Search over 12 crystals that contain arsenic for a Debye temperature of 369.6 K, within 10.0 K. Method: PBEsol. Program: Quantum ESPRESSO. One candidate per run.

From earlier calculations, the candidates have the following values of volume per atom.

| candidate | volume per atom (Å³) |
|---|---|
| Al2SbAs (P-4m2) | 25.898 |
| MnPtAs (half-Heusler) | 17.329 |
| KZnAs (P6_3/mmc) | 25.696 |
| KSr2AsBr2 (P-6m2) | 33.091 |
| Al4As3P (P-4m2) | 22.207 |
| Ga2InAsP2 (P3m1) | 22.669 |
| AlAs (wurtzite) | 22.891 |
| TiRhAs (half-Heusler) | 16.498 |
| BaMg2SbAs (C2/m) | 28.985 |
| Nb2AsC (P6_3/mmc) | 14.041 |
| AsP2N5 (Cm) | 10.185 |
| LiMgAs (half-Heusler) | 19.430 |

For crystals that contain arsenic, earlier results indicate that the Debye temperature is mostly lower where the volume per atom is larger. The search uses this to decide which candidate to try.

The first candidate is Al2SbAs. Its Debye temperature is 323.7 K.

Too low, so the search moves to a smaller volume per atom. AlAs has 22.891 Å³ and gives 375.4 K.

That matches 369.6 K. Search done after two runs.